My question here is which of 13 crystals of space group R-3m reaches a bulk modulus of 63.4 GPa, with a tolerance of 7.0 GPa. I answered it by calculating candidates one after another with PBE in the unnamed code. Earlier calculations provide the volume per atom of every candidate, and I collect them here.

```
candidate	volume per atom (Å³)
RbKCu2O3	25.436
KSbS2	26.646
TiSn3S8	23.565
Sc3Zn2GaO8	11.834
MgAl2As2	21.916
Sc3AlN4	10.730
Zn2Cr3AlS8	18.095
La4Zr3HfO14	14.519
Zr3Hf2N5	11.981
Ge3Sn3As8	25.468
RbKSn2O3	23.707
Ge2B13	9.351
Sc3InN4	11.865
```

In earlier results for crystals of space group R-3m, the volume per atom and the bulk modulus have mostly moved in opposite directions, a larger volume per atom going with a lower bulk modulus. I follow this trend in picking the next candidate.

The first candidate is Ge2B13, with a bulk modulus of 150.5 GPa. Too high. The next choice is therefore La4Zr3HfO14, with a larger volume per atom of 14.519 Å³. Its result is 157.8 GPa. Against the tendency I had assumed, La4Zr3HfO14 moves the value away from the target. This shows that the volume per atom does not determine everything. The search continues. Since the value exceeds the target, the next candidate should have a larger volume per atom. I chose MgAl2As2 (21.916 Å³) and obtained 60.0 GPa. With this, I have found the crystal sought. The search took three runs.